## Screening of crystals that contain gallium for a target minimum direct gap

A minimum direct gap of 0.5 eV, to within 0.1 eV, is sought among 13 crystals that contain gallium. One candidate at a time is calculated with RPBE in PySCF. Structural relaxation was carried out in advance with PBEsol. The candidates are listed below together with their known mean atomic mass.

| candidate | structure | mean atomic mass (u) |
|---|---|---|
| GaInN2 | P3m1 | 53.1 |
| AlGaInN3 | P3m1 | 42.3 |
| Ga2O3 | P-3m1 | 37.5 |
| AlGaIn2N4 | P3m1 | 47.8 |
| GaCuO2 | P6_3/mmc | 41.3 |
| GaBAs2 | P-4m2 | 57.6 |
| YGaIn2N4 | P3m1 | 55.5 |
| GaN | wurtzite | 41.9 |
| GaIn2BN4 | P3m1 | 45.8 |
| GaAs | zinc blende | 72.3 |
| AlGaSbAs | P3m1 | 73.3 |
| GaAlN2 | P3m1 | 31.2 |
| AlGaO3 | Cm | 28.9 |

Among crystals that contain gallium, those with a higher mean atomic mass have mostly been found to have a smaller minimum direct gap. The choice is guided accordingly.

1. A first calculation is made for GaBAs2, giving 0.7 eV.
2. Too high a value calls for a higher mean atomic mass, and GaAs, with 72.3 u, is calculated next, yielding 0.5 eV.

The target, 0.5 eV, is met by this crystal, which is therefore the one sought.